At which biaxial strain in the (100) plane does the minimum direct gap of Li2TaNbO6 (Amm2) reach 5.824 eV, within 0.008 eV? Calculations with G0W0@PBEsol in VASP answer this. All calculations use structures relaxed earlier with PBE. Runs are possible only at 0, +1.5, +3 and +4.5 %.

Starting at 0 %, the result is 5.721 eV.

The first run used an end of the available range and gave a value below the target. Only settings on one side remain, so +3 % is run next. It gives 5.827 eV.

This is within the tolerance, so the search ends.